The aim is to find, among 9 crystals that contain nitrogen, one with a bulk modulus of 173.1 GPa (tolerance 5.0 GPa). Each candidate is calculated in turn with PBE+D3(BJ) in Quantum ESPRESSO 7.5.

The table lists the volume per atom of each candidate, taken from earlier calculations.

```
candidate	structure	volume per atom (Å³)
Al2PN	R3m	14.9
B2PN	Cm	9.6
AlB2PN2	Cm	12.6
AlN	wurtzite	10.4
InN	rock salt	12.7
InBAsN	P-6m2	18.2
AlBPN	R3m	11.4
InN	wurtzite	15.8
InN	zinc blende	15.8
```

Earlier results show that, for crystals that contain nitrogen, the bulk modulus is mostly lower when the volume per atom is larger. This guides which candidate comes next.

We start with InN (wurtzite), which gives 129.2 GPa.

Too low. Next is InN (rock salt), with the smaller volume per atom of 12.7 Å³, giving 171.2 GPa.

That is within tolerance. This crystal is the one looked for, and the search ends.